Calculations with r2SCAN, run in the unnamed code, are used to find the pressure that brings the mean nearest-neighbour distance of TiTa2NbN4 (R3m) to 2.1595 Å, allowing 0.0008 Å either way. Only certain settings are open to the calculations here, namely 0, 2, 4, 6 and 8 GPa.

At 0 GPa, the starting point, the result is 2.1632 Å. At this point the value is too high. It is well established that pressure usually brings the atoms closer together, so 2 GPa is the sensible next step. It gives 2.1592 Å. That lies within the tolerance, and no further runs are needed.